The goal is a mean nearest-neighbour distance of 1.9836 Å for LaLuAl2O6 (R3), with a tolerance of 0.0010 Å. We vary the biaxial strain in the (0001) plane and calculate each case with CHGNet 0.3.0 in the chgnet package. Runs can only be made at -0.5, 0, +0.5 and +1 %.

At 0 %, the starting point, the value comes out as 1.9864 Å. Here the result is too high. Since stretching a crystal usually moves its atoms apart, we can tell where to look rather than guess. The next run uses −0.5 %, and it yields 1.9810 Å. We have now tried −0.5 % and 0 %, which sit next to each other among the settings. Their results lie on either side of 1.9836 Å, but neither is close enough. The best we can report is −0.5 %, with 1.9810 Å. A straight line between the two points meets the target at roughly −0.26 %.